# Finding the pressure that gives CdS (zinc blende) a desired band gap

Suppose we need the band gap of CdS (zinc blende) to be 1.22 eV, within 0.01 eV. Calculations with PBEsol in VASP tell us which pressure achieves this. Calculations are available only at the following settings: 0, 2, 4, 6 and 8 GPa.

The search opens with a run at 6 GPa, which gives 1.17 eV.

Being below the target, this result calls for a second run to find the trend. At 8 GPa we obtain 1.21 eV. The result lies within the tolerance of the target value, so no further runs are needed.